Our search covers 12 crystals that contain manganese. The target is a formation energy of -0.59 eV/atom with a tolerance of 0.04 eV/atom. Each step is one calculation with PBEsol in Quantum ESPRESSO 7.5.

For every candidate, the mean nearest-neighbour distance is already known from earlier calculations. Here they are.

| candidate | mean nearest-neighbour distance (Å) |
|---|---|
| La3Mn3Al2C2 (P-4m2) | 2.337 |
| MnCr4FeS8 (F-43m) | 2.320 |
| MnNi2Sn (Heusler) | 2.581 |
| MnCoNi2 (P2/m) | 2.450 |
| MnPtAs (half-Heusler) | 2.565 |
| MnCoAg2O4 (P-6m2) | 1.972 |
| Mn2FeCo (P4/mmm) | 2.408 |
| MnFeNi6 (P4/mmm) | 2.461 |
| MnCdSeS (R3m) | 2.637 |
| MnAl3O6 (R3) | 1.878 |
| MnCo4W3P4 (Pm) | 2.250 |
| MnRh2O4 (spinel) | 2.022 |

We can make use of earlier results for crystals that contain manganese. In those, the mean nearest-neighbour distance and the formation energy mostly rise together, so a larger mean nearest-neighbour distance points to a higher formation energy. The first candidate is MnCoNi2, which gives 0.04 eV/atom. The value is above the target. We therefore choose MnCo4W3P4, which has a smaller mean nearest-neighbour distance of 2.250 Å, and obtain -0.56 eV/atom. MnCo4W3P4 meets the target with -0.56 eV/atom. The search ends after two runs.